Finding the biaxial strain in the (11-20) plane that gives Ge (P6_3/mmc) its target volume per atom

At which biaxial strain in the (11-20) plane does the volume per atom of Ge (P6_3/mmc) hit 23.388 Å³, within 0.080 Å³? We find out by running LDA calculations in GPAW. Keep in mind that the calculations can only be done at 0, +1.5, +3 and +4.5 %.

The first run, at 0 %, gives 22.289 Å³. So far the result is too low. We know that stretching a crystal usually gives it more volume, so that points to +3 % as the next setting. It gives 23.355 Å³. That is inside the tolerance, so the search stops here after two runs.